## Tuning the maximum gap near the Fermi level of BeCl2 (Ibam) by share of Cl replaced by Se

The question considered here is the share of Cl replaced by Se at which BeCl2 (Ibam) attains a maximum gap near the Fermi level of 3.9 eV, with a tolerance of 0.1 eV. Calculations with HSE06@PBE, carried out in GPAW 26.7.0, are used to answer it. The crystal structures had been relaxed with r2SCAN+D3(BJ) beforehand. Calculations are available only at 0, 5, 12.5 and 25 %.

The search begins at 0 %, where the result is 7.9 eV. A value that is too high at the very edge of the range leaves only one direction open. Accordingly, 12.5 % is tried next, with a result of 4.2 eV. The change was in the right direction, though insufficient. Continuing further, a run at 25 % gives 3.9 eV. The value is thus close enough to the target of 3.9 eV, and the search concludes.